This memo reports a search for the biaxial strain in the (100) plane at which Ti2Nb2VN5 (I4mm) has a density of 6.813 g/cm³, to within 0.020 g/cm³. All runs use PBEsol in VASP. Runs are available only at -2, -1, 0, +1 and +2 %.

A first calculation at 0 % returns 6.894 g/cm³. At this stage the value is too high. Given that stretching a crystal usually lowers its density, +2 % is the setting to try. It returns 6.733 g/cm³. On a linear estimate the target lies at about +1.0 %. Running at the nearest available setting, +1 %, yields 6.816 g/cm³. The result meets the target (6.813 g/cm³) within tolerance. Search complete.

For reference, the runs are tabulated here in the sequence in which they were carried out.

| strain (%) | density (g/cm³) |
|---|---|
| 0 | 6.894 |
| 2 | 6.733 |
| 1 | 6.816 |